Which biaxial strain in the (0001) plane gives Al2PN (P3m1) a mean nearest-neighbour distance of 2.0189 Å? A deviation of up to 0.0010 Å is accepted. The mean nearest-neighbour distance is calculated with AM05 in VASP 6.6.1. Runs are possible only at -2, -1, 0, +1 and +2 %.

We start at 0 % and get 2.0247 Å.

The value so far is too high. Since stretching a crystal usually moves its atoms apart, the next setting is -1 %. It gives 2.0191 Å. Close enough to the target of 2.0189 Å. The search ends after two runs.